Question: at which pressure does the minimum direct gap of SiGe (P3m1) reach 1.139 eV, within 0.008 eV? Calculations with HSE06 in PySCF 2.15.1 are used to find out. Geometries come from an earlier relaxation with PBEsol. Runs can be done only at 0, 1, 2 and 4 GPa.

Run 1, at 2 GPa, yields 1.223 eV. Since the value is too high and the trend is unknown, a test run follows at 1 GPa: 1.184 eV. A straight line through the last two runs reaches the target at about -0.2 GPa. The nearest available setting is 0 GPa, which gives 1.142 eV. That is within the tolerance of the target, so the search stops here.

Below are the runs, in the order they were done.

\begin{tabular}{lr}
\hline
pressure (GPa) & minimum direct gap (eV) \\
\hline
2 & 1.223 \\
1 & 1.184 \\
0 & 1.142 \\
\hline
\end{tabular}